## Screening of crystals of space group Fm-3m for a target band gap

For 13 crystals of space group Fm-3m, the band gap is computed one by one with HSE06@PBE using GPAW 26.7.0, until a value of 3.539 eV within 0.200 eV is found. The geometries used here had been relaxed with PBE.

The mean atomic mass of each candidate is already known and is listed below.

```json
[
  {"candidate": "Cs2GeCl6", "mean atomic mass (u)": 61.24},
  {"candidate": "Ca6BiSbN2", "mean atomic mass (u)": 59.92},
  {"candidate": "Cs2PbCl6", "mean atomic mass (u)": 76.19},
  {"candidate": "Cs2TlBiI6", "mean atomic mass (u)": 144.06},
  {"candidate": "Cs2PtCl6", "mean atomic mass (u)": 74.84},
  {"candidate": "Ba2BiSbO6", "mean atomic mass (u)": 70.14},
  {"candidate": "Ba3WS6", "mean atomic mass (u)": 78.82},
  {"candidate": "Na2TaNbO6", "mean atomic mass (u)": 41.58},
  {"candidate": "Sr2ZnWO6", "mean atomic mass (u)": 52.05},
  {"candidate": "Sr2TaAlO6", "mean atomic mass (u)": 47.92},
  {"candidate": "Sr2MgWO6", "mean atomic mass (u)": 47.94},
  {"candidate": "RbKCd2F6", "mean atomic mass (u)": 46.34},
  {"candidate": "Cs2PbF6", "mean atomic mass (u)": 65.22}
]
```

Among crystals of space group Fm-3m, those with a higher mean atomic mass have mostly been found to have a smaller band gap. The choice is guided accordingly. The first crystal calculated is Sr2TaAlO6, with a band gap of 5.445 eV. Too high a value calls for a higher mean atomic mass, and Ba3WS6, with 78.82 u, is calculated next, yielding 0.974 eV. By a straight line through the last two points, the target lies near a mean atomic mass of 61.09 u. Cs2GeCl6, with 61.24 u, comes closest and gives 3.451 eV. The crystal looked for is thus identified, its result matching the target of 3.539 eV.